A Sommerfeld coefficient of 6.8 mJ/(K²·mol of atoms), within 0.2 mJ/(K²·mol of atoms), is the target for a search among 17 crystals of space group P4/nmm. The calculations use PBEsol+DMFT in w2dynamics 1.1.5 on the bands of Quantum ESPRESSO 7.5, one candidate after another. The crystal structures were relaxed with r2SCAN beforehand. DMFT describes the paramagnet at 600 K.

The following table lists the quasiparticle mass enhancement for every candidate, taken from earlier calculations.

```
candidate  mass enhancement
TaV                    1.26
ZrCoBC                 1.32
VAu                    1.75
NbMoN                  1.10
CoSiGe                 1.14
Cr4GaTl                2.06
NiPdGe                 1.13
TiVAs                  1.34
TaPd                   1.01
ZrTiSi                 1.24
PtRh                   1.16
ZnCr4Ga                1.61
NbCrN                  1.22
TiAu                   1.15
AlCoGe                 1.22
MgCr4Ga                1.86
TaCrN                  1.20
```

For crystals of space group P4/nmm, earlier results link a larger quasiparticle mass enhancement to a larger Sommerfeld coefficient in most cases. The choice of the next candidate follows this trend.

The search starts with AlCoGe, which gives 1.7 mJ/(K²·mol of atoms). Too low, so the search moves to a larger quasiparticle mass enhancement. The choice is MgCr4Ga, with 1.86, which gives 5.5 mJ/(K²·mol of atoms). To raise the result, a crystal with a larger quasiparticle mass enhancement is taken: Cr4GaTl (2.06). Its result is 6.9 mJ/(K²·mol of atoms). Its result meets the target of 6.8 mJ/(K²·mol of atoms) within the tolerance, and the search among the crystals ends.